At which shear strain between [11-20] and [1-100] does the minimum direct gap of NaBiO3 (R-3) reach 1.672 eV, within 0.004 eV? We answer this with a series of rSCAN calculations in VASP. The crystal structures used here had been relaxed beforehand with a different method, PBEsol. Because the runs could be performed only at 0, +1.8, +3.6 and +5.4 %, the search for the wanted value is restricted to these settings.

A first calculation at 0 % gives 1.699 eV. With the first run at a limit of the range and its value too high, the search could move in one direction only. It turned next to +3.6 %, and the result was 1.647 eV.

A straight line through the last two runs reaches the target at about +1.9 %. The nearest available setting is +1.8 %, which gives 1.675 eV. This meets the target of 1.672 eV within the tolerance, and the search stops.